### Which of the crystals that contain palladium has the required Debye temperature

The task is to find a crystal with a Debye temperature of 384.78 K, within 9.00 K, among 11 crystals that contain palladium. The Debye temperature of each candidate is computed separately with PET-OMat-S in UPET 0.3.1.

The mean nearest-neighbour distance of each candidate is known from earlier calculations and is listed below.

| candidate | structure | mean nearest-neighbour distance (Å) |
|---|---|---|
| MnFeNi4Pd2 | P4/mmm | 2.58 |
| CoPd2Si6 | P-3m1 | 2.40 |
| Pd3Sn2Sb2 | Cm | 2.74 |
| PdRu4 | P-3m1 | 2.65 |
| PdPt3Bi8 | R-3 | 2.81 |
| Pd2SiGe | Pmn2_1 | 2.50 |
| VNiPd | Imm2 | 2.57 |
| CuAg3Pd2Sn2 | Amm2 | 2.85 |
| MnPdSi | P-62m | 2.42 |
| Sr2PdWO6 | Fm-3m | 2.15 |
| Hf2CoPd | Heusler | 2.81 |

Among crystals that contain palladium, a larger mean nearest-neighbour distance mostly goes with a lower Debye temperature, according to earlier results. The search uses this rule.

For Pd3Sn2Sb2, the first candidate, the calculation gives 200.40 K. The result is below target, so a smaller mean nearest-neighbour distance is called for. CoPd2Si6 has 2.40 Å and comes out at 364.68 K. The result falls short of the target. We therefore choose Sr2PdWO6, whose mean nearest-neighbour distance is smaller (2.15 Å), and obtain 382.06 K. The result for Sr2PdWO6, 382.06 K, satisfies the condition. The search ends after three runs.